Which of 9 crystals of space group P3_121 has a band gap of 6.70 eV, within 0.20 eV? Calculations with r2SCAN in the unnamed code, one candidate at a time, can find out. The table below lists the volume per atom of each candidate, taken from earlier calculations.

```
candidate,volume per atom (Å³)
SiO2,12.6
TiO2,18.0
Ti,17.3
HgTe,32.8
GeO2,13.6
Ru,15.6
S,27.4
Br,36.0
Cl,28.9
```

Among crystals of space group P3_121, a larger volume per atom has mostly gone together with a smaller band gap in earlier results, and that pattern guides the search.

First up is S, with a result of 2.42 eV. Since the value is below the target, SiO2 follows, its volume per atom of 12.6 Å³ being smaller. It returns 6.60 eV. This is the crystal the search was looking for, found after two runs.